To settle which biaxial strain in the (100) plane yields a Fermi velocity of 3.51 ×10⁵ m/s for Nb2CN (Pmm2), within 0.01 ×10⁵ m/s, a series of PBE calculations was run in the unnamed code. Runs are available at -2, -1, 0, +1 and +2 % and at no other settings.

A first calculation at 0 % yields 3.61 ×10⁵ m/s. Too high, then. With just one result there is no telling which way to turn, so the search tries -1 % next and obtains 3.69 ×10⁵ m/s.

Fitting a straight line to the last two points puts the target near +1.2 %. At +1 %, the nearest setting available, the result is 3.53 ×10⁵ m/s. The last step went the right way but not far enough, so the next run goes further, to +2 %. It gives 3.46 ×10⁵ m/s. Settings +1 % and +2 % sit next to each other in the available range, and the target of 3.51 ×10⁵ m/s falls between their results. Neither is close enough to count, however. The best that can be offered is +1 %, which gives 3.53 ×10⁵ m/s, together with a linear estimate of about +1.3 % for where the target would be reached.